### Finding a target minimum direct gap among crystals that contain cadmium

I looked for a crystal with a minimum direct gap of 0.92 eV, within 0.09 eV, among 12 crystals that contain cadmium, working through them one at a time with r2SCAN in VASP 6.6.1.

The mean atomic mass was known beforehand for all candidates, and I have listed it in the table below.

```
candidate          structure  mean atomic mass (u)
NaCdCl3     cubic perovskite                    48
Cd6PbS7                  R3m                    79
Cd6Te5S                P-4m2                   112
AlTlCdTe4                I-4                   122
Cd2As2O7                C2/m                    44
ZnCd3Se2S2                Cm                    78
KCdGeO3F               P-6m2                    42
CaZn2CdO4               P3m1                    43
RbCdCl3               P6_3mc                    61
Cd2SeS                   R3m                    84
MgCd7Se8                P3m1                    90
MgCd2Te3                P3m1                   105
```

Earlier results for crystals that contain cadmium show that those with a higher mean atomic mass mostly have a smaller minimum direct gap, and I used this to guide the choice.

1. For Cd2As2O7, the first one I calculated, the result was 2.84 eV.
2. Being too high, the result pointed to a crystal with a higher mean atomic mass. That was MgCd7Se8, at 90 u, with a result of 1.22 eV.
3. From a straight line through the last two results I estimated a mean atomic mass of about 99 u, and MgCd2Te3, at 105 u, was the closest one still untried. Its result was 1.58 eV.
4. Contrary to the rule of thumb, MgCd2Te3 took the value further from the target, which shows that the mean atomic mass does not decide everything. The search went on nonetheless. Since the result was above the target, I moved to AlTlCdTe4, with a higher mean atomic mass of 122 u, and got 0.89 eV.

This time the result was 0.89 eV for AlTlCdTe4, close enough to 0.92 eV, and four runs had been enough.